Our aim was to identify, among 10 crystals that contain tantalum, a crystal with a formation energy of −1.645 eV/atom to within 0.050 eV/atom. Each candidate's formation energy was calculated in turn with PET-OMAD-S in UPET.

The mean nearest-neighbour distance of each candidate is known from earlier calculations and is listed in the table below.

| candidate | structure | mean nearest-neighbour distance (Å) |
|---|---|---|
| Zr2TiTaSi4 | Pmmm | 2.62 |
| HfTaSi4 | F222 | 2.58 |
| Zr2TaGe2C | P3m1 | 2.35 |
| Zr2HfTa3N6 | P-62m | 2.20 |
| Ta2AgRu | I4/mmm | 2.81 |
| Ta2SiGe | Immm | 2.58 |
| Hf6TaWC8 | I4/mmm | 2.24 |
| TaNbP2 | Cm | 2.51 |
| Ti2TaNbAl8 | Cm | 2.70 |
| Hf3Ta2 | P3m1 | 3.01 |

For crystals that contain tantalum, previous results indicate that the formation energy tends to be higher where the mean nearest-neighbour distance is larger, and the choice of the next candidate followed this trend. A first calculation, for HfTaSi4, yielded a formation energy of −0.587 eV/atom. That was higher than wanted, so the search continued with Zr2HfTa3N6, which has a smaller mean nearest-neighbour distance at 2.20 Å. Its result was −1.633 eV/atom. The search therefore stopped with this crystal as the one being looked for.